To identify which of 8 crystals that contain indium has a formation energy of -0.2845 eV/atom, within 0.0400 eV/atom, candidates are calculated singly with PBEsol in the unnamed plane-wave code. Values of mean nearest-neighbour distance for all candidates are available from previous calculations:

```
candidate              mean nearest-neighbour distance (Å)
InNiSn (half-Heusler)                                2.658
In3Cu2Au2Sn (P3m1)                                   2.655
ScAl6InN8 (Cm)                                       1.914
Li2GaInO4 (C2/m)                                     2.045
SrMg2ZnIn (I4mm)                                     2.877
InCuAu (half-Heusler)                                2.672
InCu3O2 (R-3m)                                       1.936
AlGaIn4P6 (Cm)                                       2.459
```

Earlier results for crystals that contain indium show that a larger mean nearest-neighbour distance mostly comes with a higher formation energy. This trend guides the choice of candidates. The search starts with In3Cu2Au2Sn, which gives -0.1304 eV/atom. This is above the target, so the next candidate has a smaller mean nearest-neighbour distance: AlGaIn4P6, with a mean nearest-neighbour distance of 2.459 Å. It gives -0.2859 eV/atom. The result agrees with the target of -0.2845 eV/atom within the tolerance. The search ends with this crystal.